For TiTaVGe3 (Imm2), we searched for the pressure that brings the lattice parameter b to 5.155 Å, allowing a deviation of 0.010 Å, using optB88-vdW as implemented in CP2K. Runs are available at 0, 5, 10 and 15 GPa and at no other settings.

At 5 GPa, the starting point, the result is 5.131 Å.

The value so far is too low. Since pressure usually shortens the lattice parameters, the next run moved to 0 GPa, which gave 5.195 Å.

We could not find a setting within the tolerance of the target. The neighbouring settings 0 GPa and 5 GPa give results on either side of 5.155 Å, and 5 GPa is the closer one at 5.131 Å. A linear estimate between them reaches the target near 3.1 GPa.